Which strain along [1-100] under uniaxial stress brings the volume per atom of VMoS4 (P-6m2) to 17.33 Å³, within 0.02 Å³, was established by successive rev-vdW-DF2 calculations with VASP. Calculations are available only at -2, -1, 0, +1 and +2 %, so the search is confined to these settings.

The first calculation, at +2 %, gives 17.65 Å³.

It is known that stretching a crystal usually gives it more volume. As the result so far was too high, the search continued with +1 %, yielding 17.54 Å³.

According to a linear estimate from the last two runs, the target lies near −0.9 %. At −1 %, the nearest setting available, the calculation yields 17.33 Å³.

This lies within the tolerance, and the search ended there.